For FeNiB2 (Pmn2_1), the share of Ni replaced by Pd is varied until the lattice parameter c comes to 4.21 Å within 0.01 Å, with each run calculated by MACE-MPA-0 in MACE 0.3.16. For now, the runs are limited to the settings 0, 25, 75 and 100 %.

A first run at 25 % comes out at 4.03 Å. The result lies below the target. To find out which way to move, a second run is made at 100 %, giving 4.21 Å. Here the result falls within the tolerance around the target 4.21 Å, and the search ends.